### A target mean nearest-neighbour distance among crystals that contain cobalt

The task is to identify which of 12 crystals that contain cobalt reaches a mean nearest-neighbour distance of 2.3712 Å within 0.0090 Å. Calculations with PBE in VASP treat one candidate at a time. The table below lists each candidate together with its mean atomic mass, which is known beforehand.

| candidate | mean atomic mass (u) |
|---|---|
| Co3IrSi3Ge (R3) | 66 |
| CoIrW2Mo4 (Pm) | 125 |
| CoPd (Imma) | 83 |
| CoPtSi4 (C2/m) | 61 |
| Al2Co2Pt (I4/mmm) | 73 |
| Co9Rh2Ir (P-62m) | 77 |
| Ti2CoNiPd2Si2 (Pm) | 60 |
| CoAg (P-3m1) | 83 |
| CoNiSn2 (Pnnm) | 89 |
| CoNi2Mo (F-43m) | 68 |
| CoRu (P4/mmm) | 80 |
| Co2Ge (Pnma) | 63 |

For crystals that contain cobalt, earlier results indicate that the mean atomic mass and the mean nearest-neighbour distance mostly rise together: a higher mean atomic mass tends to accompany a larger mean nearest-neighbour distance. The choice of candidates follows this.

The search starts with CoNiSn2, whose mean nearest-neighbour distance comes out as 2.5937 Å. Too high a value calls for a lower mean atomic mass, so CoPtSi4 (61 u) follows. It gives 2.3398 Å. From a linear estimate, the target corresponds to a mean atomic mass of about 64 u. The search continues with Co2Ge, whose mean atomic mass of 63 u is nearest, and obtains 2.3740 Å. This crystal matches the target 2.3712 Å, so the search stops here after three runs.